An effective hole mass of 2.04 mₑ, within 0.09 mₑ, is the target for a search among 14 crystals of three elements. The calculations use PBEsol in Quantum ESPRESSO 7.5, one candidate after another.

From earlier calculations, the candidates have the following values of minimum direct gap:

| candidate | structure | minimum direct gap (eV) |
|---|---|---|
| MgB2H8 | P4_2nm | 5.122 |
| Al2SbP | P-4m2 | 0.548 |
| Al2SiO5 | Pnma | 5.242 |
| Zn5Te4Se | I-4 | 1.195 |
| CdPb3Se4 | R-3m | 0.326 |
| LiSbSe2 | R-3m | 0.537 |
| Si3GeC4 | P3m1 | 3.198 |
| NaCoO2 | R-3m | 0.828 |
| TiGeO3 | P4mm | 2.663 |
| Ga2InN3 | R3 | 0.811 |
| TiSi3C4 | P-4m2 | 1.270 |
| ScGaN2 | P2/m | 1.088 |
| Ca2HfO4 | I4/mmm | 3.849 |
| CsKBr2 | P-3m1 | 4.265 |

The search is guided by a trend seen in earlier results for crystals of three elements: where the minimum direct gap is larger, the effective hole mass is mostly larger as well. The first candidate is Al2SbP, with an effective hole mass of 0.23 mₑ. This is too low, so the next candidate has a larger minimum direct gap: Si3GeC4, at 3.198 eV. It gives 0.60 mₑ. Since the value lies below the target, Al2SiO5 is chosen next for its larger minimum direct gap of 5.242 eV. It yields 2.46 mₑ. By a linear estimate, the target lies at a minimum direct gap of about 4.780 eV. The next candidate is MgB2H8, nearest at 5.122 eV, with a result of 2.08 mₑ. The result lies within the tolerance, so this crystal is the one sought. The search took four runs.